**Finding the right share of Cl replaced by I for a chosen Poisson's ratio in KCl (rock salt)**

The question here is which share of Cl replaced by I brings the Poisson's ratio of KCl (rock salt) to 0.279, within 0.002. We answer it with PET-OMAD-S calculations in UPET 0.3.1. Results can be obtained for 0, 25, 75 and 100 % and nothing in between.

We start at 0 % and get 0.268.

The opening run sat at one end of the range of settings, and its value was too low. With only one direction left to explore, we move to 75 %, which produces 0.298.

A straight line through the last two runs reaches the target at about 28 %. The nearest available setting is 25 %, which gives 0.279.

That is within the tolerance, so the search ends here after three runs.